The question is at which pressure the lattice parameter a of PbTe (CsCl type) reaches 3.943 Å, within 0.006 Å. We answer it with r2SCAN calculations in the unnamed plane-wave code. Runs exist for 0, 1.5, 3 and 4.5 GPa. Those are the only settings we can pick from.

At 0 GPa, the first calculation comes out at 3.988 Å. The value so far is too high. We know that pressure usually shortens the lattice parameters, so the next setting should lie on the side that corrects this. That points to 3 GPa, which gives 3.906 Å. A linear estimate from the last two points puts the target near 1.6 GPa. So we go to 1.5 GPa, the closest available setting, and get 3.943 Å. So the result falls within the tolerance, and the search is finished after three runs.